It is to be determined at which pressure the lattice parameter c of PI5 (P4/nmm) reaches 6.625 Å, within 0.040 Å. This is answered by calculations with rev-vdW-DF2 in Quantum ESPRESSO. No setting other than 0, 2, 4 and 8 GPa can be used in a run.

The first run is made at 2 GPa and gives 6.253 Å. So far the result is too low. It is known that pressure usually shortens the lattice parameters. The search is therefore moved to 0 GPa, and 6.646 Å is obtained. The target is thereby met within the tolerance, so no further runs are made. For a result of exactly 6.625 Å, interpolation between the runs gives a setting of approximately 0.11 GPa.